Calculations with PBE in the unnamed code were run for Sc3AlGa2N6 (Cm) to find the biaxial strain in the (100) plane giving a band gap of 2.31 eV, within 0.02 eV. Calculations were possible only at -0.8, 0, +0.8 and +1.6 %, so the search was restricted to these settings.

A first run was made at 0 %. It gave 2.43 eV. Because the value was too high and one run could not tell the direction, the next run was placed at -0.8 %. It gave 2.54 eV. A linear estimate from the last two runs put the target at about +0.87 %, so we ran at +0.8 %, the closest setting available. It gave 2.34 eV. The change was in the right direction but too small, so we went on to +1.6 % and obtained 2.25 eV. The target of 2.31 eV lay between the results for +0.8 % and +1.6 %, but neither came within the tolerance. The closest was +0.8 %, with 2.34 eV. A straight line between the two results reached the target at about +1.07 %.